Which of the crystals of space group P3m1 has the minimum direct gap we want

Here the search runs over 9 crystals of space group P3m1: the aim is a minimum direct gap of 0.43 eV, within 0.06 eV, and each candidate is calculated on its own with r2SCAN+D3(BJ) in the unnamed plane-wave code.

For every candidate, the mean atomic mass is known in advance:

| candidate | mean atomic mass (u) |
|---|---|
| SiSeS | 46.37 |
| Cd3Te2Se | 111.90 |
| W2MoS6 | 72.89 |
| SnSeS | 76.58 |
| GeC | 42.32 |
| Bi5SbTe7Se2 | 147.85 |
| Al4TeSeS2 | 47.33 |
| Zn2BeTeSe2 | 70.89 |
| ZnSiN2 | 30.37 |

Earlier results for crystals of space group P3m1 show that those with a higher mean atomic mass mostly have a smaller minimum direct gap, which helps to guide the choice. The search opens with GeC, and the result is 3.62 eV. Since the value is above the target, a crystal with a higher mean atomic mass comes next. Bi5SbTe7Se2, whose mean atomic mass is 147.85 u, yields 0.23 eV. That is too low, so the next candidate should have a lower mean atomic mass: Cd3Te2Se, with 111.90 u. It gives 0.73 eV. That brings the search to a close, empty-handed. Both the rule used to pick candidates and the results in hand indicate that the crystal sought would have a mean atomic mass in the range from 111.90 u to 147.85 u. There is, though, no candidate yet to be tried within that range. Across all three runs, the nearest figure was 0.23 eV, for Bi5SbTe7Se2.